Search over the number of layers for a target ionisation energy in MoSe2 (P6_3/mmc)

For MoSe2 (P6_3/mmc), the number of layers required for an ionisation energy of 5.165 eV within 0.010 eV is located by successive r2SCAN+rVV10 runs in VASP. Input structures were relaxed with PBE+D3(BJ) in a separate step. Calculations are available only at the following settings: 1, 2, 3 and 4 layers.

The first setting, 1 layer, yields 5.527 eV. An extreme setting was tried first. Its result was too high, which leaves only the settings on one side of it. Of these, 2 layers is run next and gives 5.283 eV. The change was in the right direction but insufficient. Continuing to 3 layers gives 5.191 eV. The target is not yet reached, though the direction is correct. At 4 layers the result is 5.159 eV. This agrees with the target within the tolerance. The search ends after four runs.